The question is which of 11 crystals of four elements reaches a minimum direct gap of 4.73 eV within 0.10 eV. Calculations with HSE06 in VASP 6.6.1 address one candidate at a time. Before these calculations, all structures had been relaxed with PBEsol.

Candidates and their known mean atomic mass:

| candidate | structure | mean atomic mass (u) |
|---|---|---|
| Mg2SiSnAs4 | I-4 | 62 |
| Al2Ga2SbAs3 | Amm2 | 67 |
| KLi2AsO4 | I-42m | 24 |
| LuScGa2O6 | P-3m1 | 46 |
| Ga2InSb2As | P3m1 | 95 |
| SiGeSnO6 | P2 | 35 |
| Sr3ZrTi2O9 | P-3m1 | 40 |
| Mg2Zn2SeS3 | P3m1 | 44 |
| BaTi2PbO6 | I4mm | 54 |
| LaYV2O8 | I-4m2 | 38 |
| MgCdHgSe3 | P3m1 | 96 |

Among crystals of four elements, a higher mean atomic mass mostly goes with a smaller minimum direct gap, according to earlier results. The search uses this.

Starting with BaTi2PbO6, the calculation gives 3.51 eV. The value is too low. LaYV2O8, with a lower mean atomic mass of 38 u, comes next and gives 4.52 eV. The last two results, joined by a straight line, place the target near a mean atomic mass of 35 u. SiGeSnO6, with 35 u, is closest of those left. Result: 4.76 eV. With a target of 4.73 eV, this crystal meets the criterion, and no further crystals are needed.